Calculations with PBE in VASP are used to find at which pressure the band gap of HfWO5 (Pmn2_1) comes to 0.96 eV, within 0.01 eV. Calculations can be done at 0, 2.5, 5 and 10 GPa only.

First run: 10 GPa, giving 0.76 eV.

The starting setting was at the edge of the range, and its value is too low. So the search can only move one way. Next is 2.5 GPa, with a result of 0.90 eV.

A straight line through the last two runs reaches the target at about -0.7 GPa. The nearest available setting is 0 GPa. It gives 0.96 eV.

This lies within the tolerance. The search stops here, after three runs.